We sought which of 11 crystals of space group Pmm2 that contain arsenic has a density of 5.2 g/cm³, within 0.1 g/cm³, calculating the density one candidate at a time with GFN1-xTB in tblite.

The table below gives the known mean atomic mass for all candidates.

\begin{tabular}{lr}
\hline
candidate & mean atomic mass (u) \\
\hline
AlGa5As6 & 69 \\
In4SbAs2P & 95 \\
Al3AsP2 & 36 \\
AlGaInAs3 & 73 \\
Al4As3P & 45 \\
B8AsPN6 & 17 \\
Al4SbAsP2 & 46 \\
In4AsN3 & 72 \\
B4SbAsP2 & 38 \\
Al6AsP5 & 33 \\
AlGa3SbAsP2 & 62 \\
\hline
\end{tabular}

Since earlier results for crystals of space group Pmm2 that contain arsenic show that a higher mean atomic mass mostly goes with a higher density, the candidates are chosen with this in mind. For the first candidate, Al4As3P, the calculation gives 3.5 g/cm³. With the result below the target, we turned to AlGaInAs3, whose mean atomic mass of 73 u is higher, and found 5.1 g/cm³. This matches the target of 5.2 g/cm³ within the tolerance, so this crystal is the one in question.